In this example, the question is at which pressure the lattice parameter a of Cd3Te2Se (Imm2) reaches 4.44 Å, within 0.01 Å. To answer it, we run calculations with PBEsol in VASP. Before you choose, check which settings are available. The calculations exist only for 0, 2, 4 and 8 GPa.

Starting at 8 GPa, the result is 4.33 Å.

So far the value is too low. Since pressure usually shortens the lattice parameters, the next setting should lie on the side this points to, so we try 4 GPa. It gives 4.40 Å.

A straight line through the last two runs reaches the target at about 1.7 GPa. The nearest available setting is 2 GPa, which gives 4.44 Å.

Here the result matches the target of 4.44 Å within the tolerance, and the search ends.